### A crystal of the required minimum direct gap among crystals of space group I-42m

Out of 15 crystals of space group I-42m, the aim was to find one with a minimum direct gap of 0.9 eV, allowing 0.1 eV. Candidates were calculated one after another with r2SCAN in VASP. Before the search, we gathered the mean nearest-neighbour distance of each candidate from earlier calculations:

\begin{tabular}{lr}
\hline
candidate & mean nearest-neighbour distance (Å) \\
\hline
Rb2KNbO8 & 1.86 \\
Li2AgPSe4 & 2.35 \\
Rb2KVO8 & 1.82 \\
LaAl2SbO6 & 2.01 \\
GaAl3N4 & 1.90 \\
HfZnCu2Se4 & 2.44 \\
Mg2InCuS4 & 2.38 \\
GaAg2BiS4 & 2.41 \\
Rb2KTaO8 & 1.86 \\
CaCu2GeTe4 & 2.67 \\
Al3GaSb4 & 2.67 \\
TiAl2PbO6 & 1.97 \\
In4SbAsP2 & 2.62 \\
AlAuHg2S4 & 2.37 \\
BaTiAl2O6 & 1.98 \\
\hline
\end{tabular}

For crystals of space group I-42m, earlier results indicated that a larger mean nearest-neighbour distance mostly went with a smaller minimum direct gap. We used this to choose among the candidates.

For the first candidate, GaAl3N4, the calculation gave 4.0 eV. Being too high, the result led to the choice of CaCu2GeTe4, a crystal with a larger mean nearest-neighbour distance of 2.67 Å, which yielded 0.9 eV. With the value inside the tolerance around the target of 0.9 eV, this crystal was the answer, found after two runs.